Among 13 crystals that contain rhodium, which one has a density of 9.50 g/cm³, within 0.20 g/cm³? We calculate the density one candidate at a time with LDA in the unnamed code. The table below gives the mean atomic mass, which we already have for each candidate.

| candidate | structure | mean atomic mass (u) |
|---|---|---|
| RhBi | NiAs type | 155.94 |
| TiRh3 | Cu3Au type | 89.15 |
| TaRh3 | Cu3Au type | 122.42 |
| AlRh | CsCl type | 64.95 |
| YRh2 | cubic Laves | 98.24 |
| MnRh | CsCl type | 78.92 |
| KRh | P4/mmm | 71.00 |
| Zn3Rh | I4/mmm | 74.76 |
| YRh2Si2 | I4/mmm | 70.18 |
| NbRh | P4/mmm | 97.91 |
| AgRh | WC type | 105.39 |
| Fe3Rh | Fm-3m | 67.61 |
| Y2Rh3Ge | R-3m | 93.20 |

Among earlier results for crystals that contain rhodium, those with a higher mean atomic mass mostly have a higher density, so that is what guides the choice here.

The first candidate is TaRh3, with a density of 14.57 g/cm³.

The value lies above the target. A crystal with a lower mean atomic mass should help, so AlRh (64.95 u) is next, giving 8.41 g/cm³.

Drawing a straight line through the last two points, the target should sit near a mean atomic mass of 75.12 u. The closest remaining candidate is Zn3Rh, at 74.76 u, which gives 9.65 g/cm³.

So this is the crystal we were looking for.